Using HSE06 in Quantum ESPRESSO, we calculate the electron affinity of 9 films with (010) faces one after another until one reaches 1.5 eV within 0.1 eV. Before these calculations, the crystal structures are relaxed with r2SCAN. For each candidate, the band gap is known from earlier calculations and appears in the table below.

\begin{tabular}{lrrr}
\hline
candidate & crystal structure & film & band gap (eV) \\
\hline
TiSiO4(010) & Cmmm & 12.6 Å & 2.62 \\
La3SiI5(010) & P-1 & 8.7 Å & 1.00 \\
CaC2(010) & C2/c & 8.2 Å & 3.43 \\
YScO3(010) & P2\_1/m & 3.7 Å & 4.75 \\
NaHS(010) & P2\_1/m & 9.0 Å & 4.21 \\
TiO2(010) & Pbca & 9.2 Å & 4.10 \\
Sr2PdO3(010) & Immm & 6.0 Å & 0.45 \\
Sr3P4(010) & Fdd2 & 4.3 Å & 2.00 \\
CsCN(010) & Amm2 & 8.6 Å & 6.00 \\
\hline
\end{tabular}

Earlier results for films with (010) faces show that those with a larger band gap mostly have a smaller electron affinity, and this trend guides the choice among the candidates.

We start with TiO2(010), whose electron affinity comes out at 4.9 eV. The value exceeds the target, and we choose CsCN(010), whose band gap is larger at 6.00 eV. It gives 0.7 eV. This is too low, so we turn to a crystal with a smaller band gap: YScO3(010), with 4.75 eV, gives 1.4 eV. This crystal is the one sought, and the search ends.